Which of the crystals of two elements has the target Young's modulus?

This search covers 13 crystals of two elements. The goal is a Young's modulus of 474.1 GPa within 20.0 GPa, and we calculate candidates one at a time using rev-vdW-DF2 in CP2K.

Earlier calculations give the mean nearest-neighbour distance of each candidate, listed below.

\begin{tabular}{lr}
\hline
candidate & mean nearest-neighbour distance (Å) \\
\hline
YZn (CsCl type) & 3.0824 \\
LaZn (CsCl type) & 3.2571 \\
CaAl2 (cubic Laves) & 2.9926 \\
GeSn (R-3m) & 2.6758 \\
Se3S (Im-3m) & 2.7816 \\
InIr3 (Cu3Au type) & 2.8097 \\
BaTe (rock salt) & 3.5185 \\
NbN (rock salt) & 2.2124 \\
NaF (rock salt) & 2.3235 \\
NbN (NiAs type) & 2.2432 \\
InAs (zinc blende) & 2.6801 \\
NbB2 (P6/mmm) & 2.0085 \\
PdPb (NiAs type) & 2.8479 \\
\hline
\end{tabular}

In earlier results for crystals of two elements, the ones whose mean nearest-neighbour distance is larger mostly have a Young's modulus that is lower, so the mean nearest-neighbour distance is a useful guide here.

The first candidate is InAs, and its Young's modulus comes out as 61.0 GPa. That is too low, so a crystal with a smaller mean nearest-neighbour distance is next: NbB2, whose mean nearest-neighbour distance is 2.0085 Å. It gives 486.4 GPa. With that, the crystal we were after is found, after two runs.